Goal: an electron affinity of 3.433 eV, within 0.100 eV. Candidates: 12 films that contain titanium. Method: r2SCAN in the unnamed plane-wave code, one candidate per run. The structures used here come from an earlier relaxation with PBEsol. Each candidate's band gap has been calculated before. The values are listed below.

| candidate | crystal structure | film | band gap (eV) |
|---|---|---|---|
| TiSiN2O(010) | Cc | 8.7 Å | 2.099 |
| TiVO4(100) | P-42_1m | 9.1 Å | 0.324 |
| ZrTiPb2O6(010) | Amm2 | 4.0 Å | 1.745 |
| HfTiCo2Sb2(11-20) | R3m | 8.4 Å | 0.278 |
| TiO2(110) | – | 12 Å, O at the surface | 2.672 |
| TiCdCu2S4(100) | I-42m | 5.4 Å | 1.500 |
| CdTiO3(10-11) | R-3 | 17.3 Å | 3.306 |
| TiWO4(100) | Imm2 | 4.0 Å | 0.732 |
| HfTiSe4(010) | Pc | 19.4 Å | 0.453 |
| TiCrO4(100) | Pmn2_1 | 5.8 Å | 0.562 |
| Hf2TiSi3C6(11-20) | – | 10 Å, Ti at the surface | 0.752 |
| TiNiO3(0001) | R-3 | 9.0 Å | 1.380 |

In films that contain titanium, band gap and electron affinity mostly move in opposite directions: a larger band gap goes with a smaller electron affinity. Earlier results show this, and we use it here.

1. We calculate TiVO4(100) first. It gives 5.448 eV.
2. This is too high. So the next crystal should have a larger band gap. We take TiSiN2O(010), with band gap 2.099 eV. It gives 3.173 eV.
3. A straight line through the last two results reaches the target at a band gap near 1.896 eV. The closest candidate still left is ZrTiPb2O6(010) (1.745 eV), which gives 3.443 eV.

So this is the crystal we were looking for.